On the choice of pressure that gives Ba2NbBiO6 (P4/mmm) a desired lattice parameter c

We ask what pressure brings the lattice parameter c of Ba2NbBiO6 (P4/mmm) to 8.6636 Å, allowing a deviation of 0.0200 Å. The answer is sought through calculations with PBE in VASP. The search is confined to the settings 0, 4, 8, 12 and 16 GPa, since these are the only ones at which a run can be made.

We begin at 16 GPa, where the calculation gives 8.3290 Å. It is known that pressure usually shortens the lattice parameters. With the current value too low, this fixes the side on which the search must continue, and the run with 12 GPa returned 8.3969 Å. Taking the last two results as lying on a straight line gives an estimate of about −3.7 GPa for the target. The closest setting available is 0 GPa, where the calculation gives 8.6599 Å. With this value inside the tolerance, the search comes to an end.

Taken together, the runs form the sequence set out in the following table.

| pressure (GPa) | c (Å) |
|---|---|
| 16 | 8.3290 |
| 12 | 8.3969 |
| 0 | 8.6599 |